The question addressed here is at which biaxial strain in the (001) plane the density of CdTe (zinc blende) comes to 5.89 g/cm³ within 0.01 g/cm³. Calculations with revPBE+D3(BJ) in CP2K provide the answer. Calculations are available only at the settings -1.5, 0, +1.5 and +3 %.

The opening run is made at 0 % and gives 5.84 g/cm³. It is known that stretching a crystal usually lowers its density. As the result so far is too low, the search moves to -1.5 %, where the value is 5.89 g/cm³. This is within the tolerance, and the search ends after two runs.